Question: at which pressure does the volume per atom of NbN (WC type) reach 10.57 Å³, within 0.02 Å³? Calculations with r2SCAN in GPAW 26.7.0 answer it. Runs are possible only at 0, 3, 6, 9 and 12 GPa.

At 0 GPa, the first result is 10.82 Å³. The current result is too high. It is known that pressure lowers the volume per atom. This points to 6 GPa, which gives 10.63 Å³. The linear estimate from the last two runs is about 7.9 GPa. We run at 9 GPa, the closest available setting, and get 10.54 Å³. No setting reaches 10.57 Å³ within the tolerance. 6 GPa and 9 GPa are neighbours, and their results bracket the target, but neither lies within the tolerance. The closest is 9 GPa, with 10.54 Å³. A straight line between the two results reaches 10.57 Å³ at about 8.0 GPa.